Among 11 crystals that contain nickel, a crystal with a formation energy of -0.34 eV/atom, within 0.02 eV/atom, is sought. Each candidate is calculated in turn with PBE using SIESTA 5.4.2. The candidates and their known mean atomic mass are as follows.

```
candidate           mean atomic mass (u)
CoNi2RuGe4 (Pm)                    70.99
FeNi3 (I4/mmm)                     57.98
MnCoNi3Pt3 (P-4m2)                109.40
NiPdPt2 (Pmmm)                    138.82
CoNiPtW (Pmmm)                    124.14
Ni3Pd3Si2Ge (P-6)                  69.35
Ni3RuSiGe3 (Pm)                    65.39
CoNiO3 (R3c)                       33.12
MnNi4Ag3 (I4/mmm)                  76.67
Ni3Si2Ge (Pmmn)                    50.81
TaAl2Ni (I4/mmm)                   73.40
```

In earlier results for crystals that contain nickel, the formation energy is mostly higher when the mean atomic mass is higher. This relation is used to select the next candidate. For FeNi3, the first candidate, the formation energy comes out as -0.08 eV/atom. The value lies above the target, so CoNiO3, whose mean atomic mass is lower at 33.12 u, is calculated next. It gives -0.93 eV/atom. A linear estimate based on the last two results points to a mean atomic mass of about 50.38 u, and Ni3Si2Ge, the nearest remaining candidate at 50.81 u, yields -0.34 eV/atom. This matches the target within the tolerance, so this crystal is the one sought.